Which thickness of a film with (110) faces gives CdTe (zinc blende) a minimum direct gap of 1.736 eV, within 0.030 eV? Calculations with PBEsol in SIESTA 5.4.2 will tell us. Just so it's clear where the structures come from, they had been relaxed with LDA beforehand, not with the method used for these values. The runs available to us cover 4.5, 6.8, 9.1 and 11.4 Å, and nothing in between.

The first run, at 4.5 Å, gives 2.304 eV. Look at where we started: an end of the range, and the value was already too high. Only one direction is left, so we go to 9.1 Å, which gives 1.686 eV. Somewhere between 4.5 Å and 9.1 Å the target must be crossed, so we take 6.8 Å and get 1.753 eV. So 6.8 Å is our answer, with 1.753 eV, found in three runs.

Here are all the runs from above, listed in the order they were done.

```
thickness (Å)  minimum direct gap (eV)
4.5                              2.304
9.1                              1.686
6.8                              1.753
```